A search among crystals that contain oxygen for a wanted minimum direct gap

There are 10 crystals that contain oxygen to choose from. The aim is a minimum direct gap of 1.288 eV, within 0.100 eV. Candidates are calculated one after the other with WC in Quantum ESPRESSO. Each structure had first been relaxed with a different method, HSE06.

The table gives the mean atomic mass of each candidate. These values are known in advance.

```
candidate	structure	mean atomic mass (u)
LaInAu2O4	C2/m	89.0
SrSc2ZrO6	P4/mmm	36.5
TiZn2SnO6	R3	39.3
ZrO2	P2_1/c	41.1
ZrTiZn2O6	R3	36.6
TiZn2PbO6	R3	48.2
Ba2TaAlO6	Fm-3m	57.9
LaBiTeO2	I4mm	101.5
Li2O	Pnma	10.0
AlAgO2	R-3m	41.7
```

Among crystals that contain oxygen, a higher mean atomic mass mostly goes with a smaller minimum direct gap. We use this to guide the search.

The first candidate is SrSc2ZrO6. Its minimum direct gap comes out as 1.417 eV. This is too high. The next candidate should have a higher mean atomic mass. We take ZrO2, with a mean atomic mass of 41.1 u. It gives 3.700 eV. Contrary to the guide, ZrO2 took us further from the target. Evidently the mean atomic mass does not decide everything. We go on. Since the value exceeded the target, the next candidate had a higher mean atomic mass. This was LaBiTeO2 (101.5 u), which gave 1.094 eV. The last two results define a straight line. It reaches the target at a mean atomic mass of about 97.0 u. Among those left, LaInAu2O4 is closest, at 89.0 u, and gives 1.304 eV. The search is complete after four runs. This is the crystal sought.